### Matching a target mean nearest-neighbour distance in CsPbF3 (cubic perovskite) by varying the strain along [001] under uniaxial stress

For CsPbF3 (cubic perovskite), a mean nearest-neighbour distance of 2.6040 Å is wanted, within 0.0004 Å. The strain along [001] under uniaxial stress that gives it is found from PBEsol calculations in VASP 6.6.1. Runs are possible only at -1.5, -0.75, 0, +0.75 and +1.5 %.

The search is started at −0.75 %. The result is 2.5960 Å.

The present value is too low. The side to search is set by a known relation: stretching a crystal usually moves its atoms apart. Accordingly 0 % is used. It yields 2.6040 Å. This lies within the tolerance of the target. The search is finished after two runs.